For InBi (P4/nmm), the share of Bi replaced by Sn that gives a density of states near the Fermi level of 0.451 states/eV per atom, within 0.005 states/eV per atom, is sought here with WC in SIESTA. The accessible settings are limited to 0, 6.25, 12.5 and 25 %, and no intermediate values can be run.

The search starts at 0 %, which gives 0.343 states/eV per atom. With the first run at the end of the available range and its result too low, all remaining candidates lie on one side. 6.25 % is tried next and gives 0.395 states/eV per atom.

Using a straight line through the last two runs, the estimate is about 13.0 %. The nearest setting, 12.5 %, yields 0.398 states/eV per atom. Right direction, but not far enough yet. At 25 %, further along, the result is 0.449 states/eV per atom. This is within the tolerance of the target, and the search ends.